### Searching among crystals of space group P4mm that contain iridium for a crystal with a chosen elastic constant C33

Among 9 crystals of space group P4mm that contain iridium, one with an elastic constant C33 of 196.2 GPa within 4.0 GPa is sought. The calculations use SevenNet-l3i5 in SevenNet 0.13.0, one candidate at a time.

Listed here is formation energy for the candidates, as found in earlier calculations.

| candidate | formation energy (eV/atom) |
|---|---|
| CuAgIrRu | 0.1583 |
| CdFeIrPb | 0.4772 |
| Pd3IrSi4 | -0.4527 |
| NiCuIrRu | 0.0862 |
| AlCuIrRu | -0.1763 |
| CuPtIrRu | -0.0447 |
| NiCu2Ir | 0.1133 |
| Fe3NiPtIr | -0.0764 |
| Al3NiIrRu | -0.7866 |

For crystals of space group P4mm that contain iridium, earlier results indicate that elastic constant C33 mostly falls where formation energy is higher. The search uses this to pick candidates. The search begins with Al3NiIrRu, which gives 263.9 GPa. Since the result is too high, AlCuIrRu is chosen next for its higher formation energy of -0.1763 eV/atom, and it gives 246.6 GPa. Since the result is above the target, CuAgIrRu is chosen next for its higher formation energy of 0.1583 eV/atom. Its result is 227.8 GPa. Too high. Next is CdFeIrPb, whose formation energy of 0.4772 eV/atom is higher, with a result of 136.3 GPa. After four runs, the search has not found the wanted crystal. The results so far, together with the rule that guided the search, place its formation energy between 0.1583 eV/atom and 0.4772 eV/atom, yet none of the untried candidates falls in that range. The closest result came from CuAgIrRu, with 227.8 GPa.